### Adjustment of biaxial strain in the (0001) plane to set the in-plane stress of Te (P3_221)

At which biaxial strain in the (0001) plane does the in-plane stress of Te (P3_221) come to -0.233 GPa, within 0.030 GPa? Runs with PET-MAD-S 1.6+D3(BJ) in UPET were made to find out. No runs were possible between or beyond the listed settings, which were -1.6, -0.8, +0.8 and +1.6 %.

The run at +1.6 % came first and gave 0.348 GPa. Because more stretching needs more tensile stress and the value so far was too high, the setting +0.8 % was tried next. It gave 0.181 GPa. Still short of the target after a step in the right direction, the search continued to -0.8 %. It gave -0.158 GPa. The last step had gone the right way but not far enough, so the next run was made further on, at -1.6 %. It gave -0.296 GPa. The search ended without a match. The settings -1.6 % and -0.8 % are neighbours, and their results bracketed -0.233 GPa, yet both fell outside the tolerance. The nearest was -1.6 %, at -0.296 GPa. Linear interpolation between them placed the target at about -1.23 %.